We're searching for the strain along [111] under uniaxial stress that gives CdSe (rock salt) a mean nearest-neighbour distance of 2.8787 Å, plus or minus 0.0008 Å, by running PET-OMat-S in UPET 0.3.1 at several settings. The set of possible runs is limited to 0, +1.2, +2.4 and +3.6 %.

At 0 %, the first calculation comes out at 2.8741 Å.

The value so far is too low. We know that stretching a crystal usually moves its atoms apart, so the next setting should lie on the side that corrects this. That points to +1.2 %, which gives 2.8788 Å. Since this is within the tolerance of the target value, there is no need for another run.